Which pressure puts the lattice parameter b of AlB2N3 (Cm) at 7.89 Å, within 0.01 Å? Calculations with rev-vdW-DF2 in Quantum ESPRESSO 7.5 settle it. Runs are only available at 0, 3, 6 and 12 GPa.

A first run at 3 GPa gives 7.93 Å. Since pressure usually shortens the lattice parameters and the value so far is too high, 6 GPa is the next setting to try. It gives 7.92 Å.

A linear estimate from the last two runs points to about 15.0 GPa, so I ran the nearest setting, 12 GPa: 7.89 Å. 12 GPa does it, with 7.89 Å against the target of 7.89 Å. Total: three runs.

For reference, here are all the runs in the order they were made.

```
pressure (GPa),b (Å)
3,7.93
6,7.92
12,7.89
```